Finding the pressure that gives MgO (rock salt) a chosen volume per atom

The task is to find the pressure at which MgO (rock salt) has a volume per atom of 9.62 Å³, within 0.03 Å³, using PBE in the unnamed plane-wave code. The choice is limited to -2, -1, 0, 3, 7, 15, 30, 50, 75 and 100 GPa, since runs are possible only there.

Starting at −2 GPa, the value is 9.76 Å³. 7 GPa comes next and gives 9.22 Å³. It was chosen because the value so far is too high and pressure lowers the volume per atom. A straight line through the last two runs reaches the target at about 0.3 GPa. The nearest available setting, 0 GPa, gives 9.62 Å³. This is within the tolerance, so the search ends after three runs.